We run VASP 6.6.1 with r2SCAN at several values of the biaxial strain in the (001) plane until the band gap of KGaSe2 (I-42d) lies within 0.010 eV of 2.218 eV. We restrict the calculations to the settings 0, +0.8, +1.6 and +2.4 %, since the setup admits no others.

Starting at 0 %, we find 2.295 eV. With the first setting at the edge of the range and its value too high, the search has only one direction to go. It proceeds to +0.8 %, which gives 2.218 eV. The result meets the target of 2.218 eV within the tolerance, so the search stops here.